For SrAlSiH (P3m1), the share of Al replaced by Ga is sought at which the lattice parameter a comes to 4.2191 Å, with a tolerance of 0.0030 Å. Each run is an r2SCAN calculation in the unnamed plane-wave code. Calculations are available only at 0, 25, 50, 75 and 100 %.

The search starts at 75 %, where the result is 4.1790 Å.

Since the result is too low and its dependence on the setting is not yet known, a second run follows at 100 %. It yields 4.1652 Å.

From a linear estimate through the last two points, the target lies at about 2 %. The next run therefore uses 0 % and gives 4.2173 Å.

This satisfies the tolerance around the target 4.2191 Å, and the search concludes after three runs.